## Which biaxial strain in the (001) plane gives Si4Ge3Sn (Pm) the density we want?

Using GFN1-xTB in tblite 0.8.0, I look for the biaxial strain in the (001) plane at which the density of Si4Ge3Sn (Pm) equals 3.81 g/cm³, within 0.01 g/cm³. Runs are available at -1, 0, +1 and +2 % and at no other setting.

Starting at +1 %, I obtain 3.85 g/cm³. With the value too high, I look at what we know: stretching a crystal usually lowers its density. This points me to +2 %, and that run gives 3.81 g/cm³. That is within the tolerance, which ends the search.